For TaN (WC type), the pressure giving a lattice parameter a of 2.9268 Å, within 0.0020 Å, is located through PET-OMat-S calculations in UPET 0.3.1. Runs are possible only at 0, 3, 6, 9 and 12 GPa.

At 0 GPa, the result is 2.9596 Å. Pressure usually shortens the lattice parameters. As the value is too high, 3 GPa is the next setting to try. It gives 2.9506 Å. A straight-line estimate gives about 10.9 GPa. The nearest setting, 12 GPa, yields 2.9255 Å. This is close enough to 2.9268 Å. The search is complete.